### Picking from films with (010) faces by ionisation energy

Candidates are 12 films with (010) faces. Want ionisation energy at 5.478 eV, within 0.080 eV. r2SCAN in VASP, one at a time. Note on geometry. Relaxed earlier with PBEsol, a different method. Band gap of the candidates, from earlier calculations:

| candidate | crystal structure | film | band gap (eV) |
|---|---|---|---|
| ScAlN2(010) | Pmmn | 4.4 Å | 1.957 |
| ZnGeN2(010) | P2_1/c | 6.4 Å | 1.802 |
| Sr2Ca2H7Br(010) | – | 14 Å, Br at the surface | 3.590 |
| Al2GaIn3As3P3(010) | Cm | 18.4 Å | 1.367 |
| Si2Sn(010) | Imm2 | 12.3 Å, H-capped | 0.795 |
| SnS(010) | Pnma | 6.0 Å | 0.758 |
| CdAs(010) | Pbca | 7.8 Å | 0.910 |
| Ta2O5(010) | Cmmm | 6.5 Å | 2.381 |
| In2SbAs(010) | Cm | 6.7 Å | 0.452 |
| Y2ScAlN4(010) | C2/m | 8.1 Å | 0.939 |
| Al2GaAsP2(010) | Imm2 | 11.7 Å | 1.315 |
| Sc2GeTe3Se(010) | Imm2 | 8.7 Å | 0.415 |

Earlier results on films with (010) faces: band gap and ionisation energy mostly rise together. A larger band gap usually means a higher ionisation energy. This guides which candidate to try.

Started with Ta2O5(010). Got 5.875 eV.

Over target, so smaller band gap next. Candidate ZnGeN2(010), band gap 1.802 eV. Result: 6.010 eV.

ZnGeN2(010) does not follow the rule. Other factors besides band gap matter. Going on. Over target, so smaller band gap next. Candidate Al2GaAsP2(010), band gap 1.315 eV. Result: 5.556 eV.

That matches the target of 5.478 eV. This is the crystal we looked for.